## Which biaxial strain in the (110) plane brings W3MoO12 (P4/mmm) to the wanted density

You wanted to know at which biaxial strain in the (110) plane W3MoO12 (P4/mmm) has a density of 5.98 g/cm³, to within 0.02 g/cm³. I ran SevenNet-0 in SevenNet 0.13.0 at several settings to find out. Runs are possible at -2.4, -1.2, 0, +1.2 and +2.4 % and at no setting in between.

First I tried 0 % and got 6.06 g/cm³. With the current value too high, and given that stretching a crystal usually lowers its density, the sensible next step was +2.4 %. It produced 5.89 g/cm³. Drawing a straight line through the last two results puts the target near +1.1 %, so I went to the closest setting, +1.2 %, and got 5.97 g/cm³. This lands close enough to the target of 5.98 g/cm³, and the search ended after three runs.